There are 8 crystals that contain silver to choose from. The aim is a maximum zone-centre phonon frequency without LO shift of 179 cm⁻¹, within 20 cm⁻¹. Candidates are calculated one after the other with r2SCAN in VASP. The following table lists the mean nearest-neighbour distance of the candidates. Each value is taken from earlier calculations.

```
candidate  structure  mean nearest-neighbour distance (Å)
Ag3Sn         I4/mmm                                 2.98
CuAgSe          Cmcm                                 2.44
InAgO2          R-3m                                 2.11
Mg2AgSb      Heusler                                 3.02
AlAgSeS          R3m                                 2.32
Ag3SBr            R3                                 2.58
TaAg            Cmmm                                 2.74
AgRu       CsCl type                                 2.71
```

Within crystals that contain silver, crystals with a larger mean nearest-neighbour distance mostly show a lower maximum zone-centre phonon frequency without LO shift. This comes from earlier results. It guides which candidate we try.

InAgO2 is the first candidate. It gives a maximum zone-centre phonon frequency without LO shift of 610 cm⁻¹.

This result is too high. A crystal with a larger mean nearest-neighbour distance is tried next. That is Ag3Sn, with a mean nearest-neighbour distance of 2.98 Å. It gives 139 cm⁻¹.

The value lies below the target. So the next candidate should have a smaller mean nearest-neighbour distance. We take TaAg, whose mean nearest-neighbour distance is 2.74 Å. The result is 163 cm⁻¹.

This is within the tolerance of the target. This crystal is the one we were looking for.